Setting the density of Li2CN2 (I4/mmm) by pressure

For Li2CN2 (I4/mmm), the pressure is varied until the density equals 1.742 g/cm³ within 0.010 g/cm³. Each run is a PET-OMat-S calculation in UPET. Only the settings 0, 3, 6 and 9 GPa can be run.

Starting at 0 GPa, the calculation gives 1.502 g/cm³. Value so far: too low. Known behaviour: pressure raises the density. Next setting: 6 GPa, result 1.672 g/cm³.

A straight line through the last two runs reaches the target at about 8.5 GPa. The nearest available setting is 9 GPa, which gives 1.736 g/cm³. This satisfies the tolerance, so no further runs are needed. Total: three runs.